The task was to find the biaxial strain in the (0001) plane that brought the band gap of HgTe (P3_221) to 1.140 eV, within 0.009 eV. Each run was a G0W0@PBE calculation done in ABINIT 10.8.3. All structures had been relaxed with PBE before we ran the calculations described here. We restricted ourselves to -0.5, 0, +0.5 and +1 %, because no calculations could be carried out at any other setting.

At +0.5 %, the first calculation gave 1.193 eV.

We were above the target and did not yet know the direction, so we tested 0 %. The result was 1.135 eV. That was close enough, and the search ended here.